At which strain along [100] under uniaxial stress does Na2NiO2 (Immm) have a mean nearest-neighbour distance of 2.0666 Å, within 0.0008 Å? To find out, we run PBEsol calculations in VASP 6.6.1 at several settings. Here the available settings are 0, +1, +2 and +3 %, and results exist for no others.

Starting at 0 %, the result is 2.0510 Å. As the value we have is too low, we use the fact that stretching a crystal usually moves its atoms apart to decide where to go next. This points to +2 %, for which the calculation gives 2.0615 Å. A linear estimate based on the last two runs gives about +3.0 %. The nearest possible setting, +3 %, yields 2.0663 Å. With this result inside the tolerance, the search is finished.